Which of 13 crystals of space group Cm has a minimum direct gap of 2.73 eV, within 0.20 eV? Runs with TPSS in VASP test one candidate at a time. Before these calculations, the structures had been relaxed with PBEsol. The table gives the known mean atomic mass of each candidate.

| candidate | mean atomic mass (u) |
|---|---|
| ZrTi3O8 | 30.2 |
| MgZrAl4N6 | 25.6 |
| Ge3SnTe4 | 105.9 |
| AlGa2InO6 | 37.7 |
| Ge3PbSe4 | 92.6 |
| Y2HfGeO7 | 49.2 |
| Zn2SeS | 60.4 |
| LaP3O8 | 30.0 |
| MgAl4GeN6 | 24.1 |
| AlGaO3 | 28.9 |
| Ge4SnTe5 | 104.7 |
| MgZn2O3 | 33.8 |
| Sc4GaInN6 | 37.4 |

Among crystals of space group Cm, a higher mean atomic mass mostly goes with a smaller minimum direct gap, according to earlier results. We use this to choose the next candidate.

1. Run 1 is for AlGa2InO6. It gives 2.10 eV.
2. Below the target. Next candidate: MgZrAl4N6, with a lower mean atomic mass of 25.6 u. Result: 3.59 eV.
3. A straight line through the last two results puts the target at a mean atomic mass of about 32.6 u. Of the candidates left, MgZn2O3 comes nearest with 33.8 u, and it gives 1.62 eV.
4. A straight line through the last two results puts the target at a mean atomic mass of about 29.2 u. Closest among those left is AlGaO3 (28.9 u), which gives 3.48 eV.
5. The last result is too high, so the search moves to a higher mean atomic mass. ZrTi3O8 (30.2 u) gives 2.71 eV.

This is the crystal we were looking for. No further candidate is needed.